## Screening crystals of four elements by minimum direct gap

The search asks which of 13 crystals of four elements has a minimum direct gap of 1.563 eV, within 0.100 eV. The minimum direct gap is calculated with optB88-vdW in VASP 6.6.1, one candidate at a time. Structural relaxation was done in a separate, earlier step with PBE, and the values here were computed on the resulting structures. Each candidate's mean atomic mass was already known, and these values are collected below.

| candidate | mean atomic mass (u) |
|---|---|
| Li2ZrWO6 (R3) | 38.5 |
| KZr2BiO6 (P4/mmm) | 52.7 |
| SiGe2PbO8 (C2) | 42.4 |
| SnPbSeS (R3m) | 109.2 |
| TaNbAg2O6 (R3) | 58.6 |
| La3Ti2N3O4 (Immm) | 51.5 |
| Zn5CdSe3S3 (P3m1) | 64.4 |
| LiIn2CuS4 (I-4) | 53.5 |
| MgZn2Cd2S5 (R3m) | 54.0 |
| TaPb2AsO6 (Fm-3m) | 76.6 |
| La3Sn2N3O4 (Immm) | 63.3 |
| GeSnTeSe (R3m) | 99.5 |
| Y2TaSbO8 (Cm) | 50.7 |

Since earlier results for crystals of four elements show that those with a higher mean atomic mass mostly have a smaller minimum direct gap, the mean atomic mass served as a guide in choosing the next candidate.

1. Calculating La3Ti2N3O4 first yields a minimum direct gap of 1.054 eV.
2. The result is too low. A crystal with a lower mean atomic mass is chosen next, namely SiGe2PbO8, with 42.4 u, and the calculation gives 1.626 eV.

That result matches the target of 1.563 eV, so this crystal is the one that was sought.